At which pressure does the mean nearest-neighbour distance of NaBi (P4/mmm) reach 3.4363 Å, within 0.0030 Å? PBE calculations in SIESTA 5.4.2 answer this. The entries for this crystal cover 0, 0.5, 1 and 1.5 GPa and no other settings.

The first run, at 1.5 GPa, gives 3.3951 Å. The value so far is too low. Since pressure usually brings the atoms closer together, the next run uses 1 GPa, which gives 3.4150 Å. The last two results, joined by a straight line, point to about 0.46 GPa. At 0.5 GPa, the nearest setting, the result is 3.4348 Å. With this run the target of 3.4363 Å is reached within the tolerance, after three runs in all.

Below is a list of all runs, in the order in which they were made.

| pressure (GPa) | mean nearest-neighbour distance (Å) |
|---|---|
| 1.5 | 3.3951 |
| 1 | 3.4150 |
| 0.5 | 3.4348 |